Searching among crystals of space group P-4m2 for a chosen density of states near the Fermi level

Which of 10 crystals of space group P-4m2 reaches a density of states near the Fermi level of 0.42 states/eV per atom, within 0.04 states/eV per atom? To answer this, I computed the density of states near the Fermi level of one candidate at a time with PW91 in FLEUR. All calculations start from structures that I relaxed previously with PBEsol. The following table lists the mean atomic mass, already known for every candidate.

```
candidate   mean atomic mass (u)
W7Mo                         173
Ca2Si3Pb3                     98
Ca2Ge3Pb3                    115
Mn2TeSe                       79
LuMgIn3Tl3                   145
TiCo3Ir3Mo                   112
Hf2CuAuSi4                    91
Co3Ni3Ru2                     69
Ca2Sn3Pb3                    132
Co3Ni3Cu2                     60
```

For crystals of space group P-4m2, previous results indicate that the density of states near the Fermi level is mostly lower when the mean atomic mass is higher. This guided my selection. I started the search with Co3Ni3Ru2, whose density of states near the Fermi level came out as 1.54 states/eV per atom. The value exceeds the target. I therefore chose a candidate with a higher mean atomic mass, namely W7Mo (173 u), and obtained 0.40 states/eV per atom. This crystal is therefore the one I was looking for.